Which biaxial strain in the (0001) plane gives Hf (hcp) the volume per atom we want

Here's the question. At what biaxial strain in the (0001) plane does the volume per atom of Hf (hcp) reach 22.088 Å³, within 0.060 Å³? We answer it with PET-OMat-S calculations in UPET. The choices are -2, -1, 0, +1 and +2 %. Those are the only settings we can run.

Start with 0 %. It comes out at 22.408 Å³. So far the value is too high. We know that stretching a crystal usually gives it more volume. So the next setting is -1 %. It gives 22.101 Å³. That is inside the tolerance. We end the search after two runs.